**Finding the pressure that gives Si6SnC7 (R3m) a chosen lattice parameter c**

The task was to set the pressure so that Si6SnC7 (R3m) had a lattice parameter c of 54.709 Å, within 0.030 Å. Calculations with GFN1-xTB in tblite answered it. We could run the calculations at 0, 2, 4 and 8 GPa and at no other settings.

We started at 0 GPa. The result was 55.398 Å. The current value was too high. The next step followed from the fact that pressure usually shortens the lattice parameters. We chose 4 GPa. It gave 55.038 Å. A linear estimate put the target at about 7.7 GPa. The next run used 8 GPa, the nearest setting. Result: 54.709 Å. The result was close enough to the target of 54.709 Å. The search ended after three runs.